Which of the crystals that contain tantalum has the wanted elastic constant C33

The task is to find a crystal with an elastic constant C33 of 342.00 GPa, within 20.00 GPa, among 11 crystals that contain tantalum. Calculations run one by one with PET-OMat-S in UPET 0.3.1. For each candidate, the formation energy is already known from earlier calculations. The values are:

```
candidate         formation energy (eV/atom)
Ta2NbGe3 (P-3m1)                       0.039
TaNbMo (P3m1)                         −0.074
Ta2MoN3 (P-6)                         −0.845
Ta2NbV3N6 (P-6)                       −1.082
ZrTaAlC (P6_3mc)                      −0.645
Ta6AlPt (P-4m2)                       −0.300
Ta3VC2 (P3m1)                         −0.570
TaFeNiPt (P4mm)                       −0.235
Ta3MoN2 (P3m1)                        −0.668
Ta2In3 (P4/m)                          0.265
TiTaN (P3m1)                          −1.157
```

Guide for this search: among crystals that contain tantalum, those with a higher formation energy mostly have a lower elastic constant C33. This comes from earlier results.

1. The first candidate is TaFeNiPt. Its elastic constant C33 comes out as 251.12 GPa.
2. Too low. So the next pick has a lower formation energy. Ta3VC2, with −0.570 eV/atom, gives 425.64 GPa.
3. Linear estimate: formation energy about −0.409 eV/atom. Closest left: Ta6AlPt, at −0.300 eV/atom. Value: 331.45 GPa.

The target was 342.00 GPa. This crystal meets it. No further candidates are needed.